I ask which of 9 mercury-doped crystals has a substitution energy of 5.236 eV, within 0.200 eV, and calculate the substitution energy one candidate at a time with PBEsol in VASP.

I start from the distance to the site's neighbours values of the candidates, known from earlier calculations and collected in the following table.

| candidate | crystal structure | defect | mean distance to neighbours (Å) |
|---|---|---|---|
| ScAlGaN3 | I4mm | Hg-doped, −2% biaxial strain in the (001) plane, cell of 30 atoms | 2.3312 |
| Ga6Sb5As | Pmm2 | Hg-doped, cell of 24 atoms | 2.7288 |
| CdO | rock salt | Hg-doped, cell of 32 atoms | 2.4067 |
| Al5InSb6 | C222 | Hg-doped, cell of 24 atoms | 2.7727 |
| AlGaO3 | – | Hg-doped, sheet, cell of 35 atoms | 2.1836 |
| Ga2SbAs | R3m | Hg-doped, cell of 28 atoms | 2.6620 |
| AlAgS2 | I-42d | Hg-doped, cell of 32 atoms | 2.5074 |
| Al2In3Sb3As2 | R3m | Hg-doped, cell of 30 atoms | 2.7351 |
| TiAl6Mo | P4/mmm | Hg-doped, cell of 32 atoms | 2.8263 |

In earlier results for mercury-doped crystals, candidates with a larger distance to the site's neighbours mostly showed a lower substitution energy. I choose the next candidate accordingly.

The first candidate is Hg-doped TiAl6Mo, for which I obtain 0.956 eV. The result falls short of the target. I therefore choose Hg-doped CdO, whose distance to the site's neighbours is smaller at 2.4067 Å, and obtain 1.754 eV. Since the value is too low, the next candidate should have a smaller distance to the site's neighbours. I take Hg-doped AlGaO3 (2.1836 Å), which yields 5.160 eV. This crystal matches the target of 5.236 eV within the tolerance, so it is the one I was looking for. The search took three runs.